# MgI2 (R-3m) and the biaxial strain in the (0001) plane needed for a target maximum zone-centre phonon frequency without LO shift

This search asks which biaxial strain in the (0001) plane gives MgI2 (R-3m) a maximum zone-centre phonon frequency without LO shift of 275.7 cm⁻¹, to within 0.8 cm⁻¹. Each step is a PBE+D4 calculation in VASP 6.6.1. We can compute the crystal only at -2.4, -1.6, -0.8 and 0 %.

Starting at 0 %, we get 265.6 cm⁻¹.

The search starts at an extreme setting, and the value there is too low. That leaves only one direction to go. Setting -0.8 % comes next and yields 270.8 cm⁻¹.

A linear estimate from the last two results points to about -1.55 %. We run the closest setting, -1.6 %, and get 276.1 cm⁻¹.

The value falls inside the tolerance around the target, which ends the search after three runs.